Finding a crystal with a target density among crystals that contain phosphorus

The aim is to find, among 12 crystals that contain phosphorus, a crystal whose density is 6.00 g/cm³ to within 0.20 g/cm³. The density was computed with MACE-MPA-0 in MACE 0.3.16, one candidate at a time.

Before the search, the mean atomic mass of each candidate was already available. It is listed below.

```
candidate     structure  mean atomic mass (u)
FeCo2WP2         Pmn2_1                 69.92
Bi3SbPClO4           Cm                 87.91
Ca8Bi3PO2          Amm2                 72.18
AlIn2Sb2P         I-4m2                 88.52
Ge2PNO               Cc                 41.25
Mg3AsP             Cmme                 35.76
In5AsP2N2         I-4m2                 73.90
Rb2Ti2Cu2PN3       Fmm2                 46.68
SrZn2P2           P-3m1                 56.07
Si2GeP4          P2_1/m                 36.10
Ga5SbP4            Imm2                 59.43
TaP4             P4/mmm                 60.97
```

Earlier results for crystals that contain phosphorus show that those with a higher mean atomic mass mostly have a higher density. We use this to guide the choice of candidates.

1. The search begins with FeCo2WP2. Its density is 10.16 g/cm³.
2. Since the result is too high, we moved to a lower mean atomic mass and calculated Mg3AsP (35.76 u), obtaining 2.59 g/cm³.
3. The linear estimate based on the last two results is a mean atomic mass of about 51.15 u. We therefore calculated Rb2Ti2Cu2PN3, whose mean atomic mass of 46.68 u is the closest among those left, and obtained 4.09 g/cm³.
4. A linear estimate from the last two results places the target near a mean atomic mass of 60.58 u. The closest remaining candidate is TaP4, at 60.97 u, which gives 6.04 g/cm³.

The target of 6.00 g/cm³ is met by TaP4, with 6.04 g/cm³. The search needed four runs.